Locating a specified refractive index among crystals of three elements

Among 13 crystals of three elements, the search looks for one with a refractive index of 2.06, within 0.05. Each candidate is calculated separately with r2SCAN in the unnamed code. For each candidate, the minimum direct gap is already known from earlier calculations:

```
candidate	minimum direct gap (eV)
LiAlS2 (P6_3/mmc)	2.845
AlGa5N6 (P3m1)	2.615
Lu2Si2O7 (P2_1/m)	5.830
MgBe2P2 (P-3m1)	3.121
HfCdO3 (R-3)	3.716
ZnIn2Se4 (I-4)	1.499
HfSiO4 (P2)	5.274
K2SiF6 (Fm-3m)	8.602
HfSn3O8 (P-42m)	2.480
Ga2InP3 (I-4m2)	1.617
GaAlN2 (R-3m)	3.582
Hf2GeN4 (I-42d)	2.111
HfSi7C8 (Pm)	2.274
```

The choice of candidate follows a trend from earlier results for crystals of three elements: where the minimum direct gap is larger, the refractive index is mostly lower.

Calculation of AlGa5N6 comes first and gives 2.28. Since the value is above the target, a crystal with a larger minimum direct gap is chosen next. This is HfCdO3, at 3.716 eV, and it gives 2.07. That is within the tolerance, which ends the search with this crystal.